## Finding the share of In replaced by Al at which ScIn3O6 (R3) reaches a target bulk modulus

Find the share of In replaced by Al at which ScIn3O6 (R3) has a bulk modulus of 208.2 GPa, within 3.0 GPa. The runs use SevenNet-l3i5 in SevenNet. The search is restricted to 0, 33.3, 66.7 and 100 %, since no other settings can be run.

At 33.3 %, the first run gives 170.3 GPa.
One run below the target fixes no direction, so a second is made at 100 %, giving 208.9 GPa.
This matches 208.2 GPa within the tolerance, which ends the search.